Using WC in SIESTA 5.4.2, the work function of TiSi (Pnma) is calculated at several values of the thickness of a film with (010) faces until it comes to 3.722 eV, within 0.020 eV. These values rest on structures relaxed earlier with PBEsol. The calculations are limited to 3.6, 5.4, 7.2 and 9.1 Å, and no other settings are possible.

The first run, at 3.6 Å, gives 4.083 eV. First run: extreme setting, value too high. Only the settings on one side remain, so 7.2 Å comes next. Result: 3.752 eV. The last step went the right way but not far enough, so the next run is at 9.1 Å, further on. It gives 3.710 eV. The result falls within the tolerance. No further runs are needed.